This memo covers a search through 10 crystals that contain scandium for a formation energy of -2.826 eV/atom, with a tolerance of 0.090 eV/atom. I run PBEsol calculations in SIESTA on one candidate at a time. From earlier calculations I already have the mean nearest-neighbour distance of every candidate. They are listed here.

| candidate | mean nearest-neighbour distance (Å) |
|---|---|
| ScBiO3 (P4mm) | 2.065 |
| ScGa3O6 (R3) | 1.955 |
| Y2ScGaN4 (Cm) | 2.185 |
| ScCoSi (Fmmm) | 2.460 |
| ScNbCo2Sb2 (R3m) | 2.524 |
| LuScSiGeO7 (P1) | 1.772 |
| ScGaO3 (C2/m) | 1.898 |
| Sc2GaInO6 (P-6m2) | 2.038 |
| ScInO3 (R3m) | 2.083 |
| ScInO3 (R3c) | 2.076 |

Earlier results for crystals that contain scandium show that those with a larger mean nearest-neighbour distance mostly have a higher formation energy. I used this to guide the choice. The first candidate is ScInO3 (R3c), with a formation energy of -2.641 eV/atom. That is too high, so the next candidate should have a smaller mean nearest-neighbour distance. I chose Sc2GaInO6, whose mean nearest-neighbour distance is 2.038 Å. It gives -2.668 eV/atom. Since the result is above the target, I picked a crystal with a smaller mean nearest-neighbour distance: ScGa3O6, at 1.955 Å. It gives -2.452 eV/atom. The rule of thumb fails for ScGa3O6, whose result is further from the target. I note that mean nearest-neighbour distance is not decisive and go on. Since the result is above the target, I picked a crystal with a smaller mean nearest-neighbour distance: ScGaO3, at 1.898 Å. It gives -2.843 eV/atom. This crystal meets the criterion, so I stopped after four runs.